## The biaxial strain in the (0001) plane at which Ru (hcp) reaches a target basal-plane product of resistivity and mean free path

The question here is which biaxial strain in the (0001) plane sets the basal-plane product of resistivity and mean free path of Ru (hcp) to 5.14 ×10⁻¹⁶ Ω m², within 0.02 ×10⁻¹⁶ Ω m², and we answer it with PBEsol calculations in the unnamed code. Only the settings -3, -2, -1 and 0 % are open to calculation.

We start at -2 % and obtain 4.90 ×10⁻¹⁶ Ω m². The value is too low. With only one run we cannot tell the direction, so we try -3 % as well and obtain 4.79 ×10⁻¹⁶ Ω m². A straight line through the two latest results crosses the target near +0.2 %. We therefore calculate at 0 %, the nearest setting, and get 5.14 ×10⁻¹⁶ Ω m². With this value inside the tolerance, no further run is needed.

All runs discussed above appear below, listed in the order in which they ran.

```
strain (%)  basal-plane product of resistivity and mean free path (×10⁻¹⁶ Ω m²)
-2                                                                         4.90
-3                                                                         4.79
0                                                                          5.14
```